Searching among films with (110) faces for a target density of states near the Fermi level

The task is to find, among 14 films with (110) faces, a crystal with a density of states near the Fermi level of 0.75 states/eV per atom, within 0.03 states/eV per atom. Candidates are calculated one after another with PBE in CP2K.

Earlier calculations give the mean nearest-neighbour distance for each candidate, as shown below.

| candidate | crystal structure | film | mean nearest-neighbour distance (Å) |
|---|---|---|---|
| Al4Ni(110) | I4/m | 13.0 Å | 2.52 |
| LaPtGe(110) | I4_1md | 7.6 Å | 2.69 |
| Ru(110) | fcc | 6.7 Å | 2.57 |
| GaAlAs2(110) | P4/mmm | 13.4 Å | 2.62 |
| NiPdSiGe(110) | Pmm2 | 4.6 Å | 2.45 |
| NbC(110) | zinc blende | 8.5 Å | 2.05 |
| WO2(110) | P4_2/mnm | 10.5 Å | 1.95 |
| ScAg(110) | CsCl type | 14.4 Å | 2.92 |
| Al2NiCu(110) | P4/mmm | 4.1 Å | 2.49 |
| Sc2ZnPt(110) | Heusler | 9.3 Å | 2.74 |
| YAuPb(110) | half-Heusler | 11.9 Å | 2.94 |
| WGe2(110) | I4/mmm | 9.5 Å | 2.59 |
| NiPtSiGe(110) | P4mm | 4.7 Å | 2.45 |
| AlNiPdBi(110) | Pmn2_1 | 10.5 Å | 2.54 |

Earlier results for films with (110) faces show that those with a larger mean nearest-neighbour distance mostly have a higher density of states near the Fermi level. This guides the choice of the next candidate. For AlNiPdBi(110), taken first, the result is 0.46 states/eV per atom. The result falls short of the target. The next candidate therefore has a larger mean nearest-neighbour distance: Sc2ZnPt(110) (2.74 Å), which gives 0.77 states/eV per atom. The result falls within the tolerance, and the search among the crystals stops here after two runs.